The share of Cu replaced by Au at which CoCu3 (Cmcm) has a distance to the site's neighbours of 2.5539 Å (tolerance 0.0030 Å) is determined from a series of EAM calculations with LAMMPS. Calculations are available only at 0, 4.17, 8.33 and 16.67 %.

Run 1: 16.67 %, result 2.6127 Å. The value from the first run, taken at the outermost setting, was too high. This left one side of the range open, and 8.33 % was tried next, with the result 2.5942 Å. Right direction, insufficient step. Continuing to 0 % gives 2.5523 Å. This meets the target within the tolerance. No further runs were made. The setting for exactly 2.5539 Å, interpolated from the runs, is about 0.32 %.